Search over share of I replaced by Cl for Ag5PS4I2 (Amm2), target density 5.43 g/cm³ within 0.02 g/cm³, using r2SCAN in the unnamed code. Runs are possible only at 0, 25, 50, 75 and 100 %.

At 75 % the result is 5.10 g/cm³. The result is too low. To find the direction, a run at 100 % follows: 4.95 g/cm³.

A straight line through the last two results points to about 20 %. 25 % is the nearest setting and gives 5.37 g/cm³. Still short of the target. Continuing to 0 % gives 5.42 g/cm³. That meets the target of 5.43 g/cm³ within tolerance after four runs. Search complete.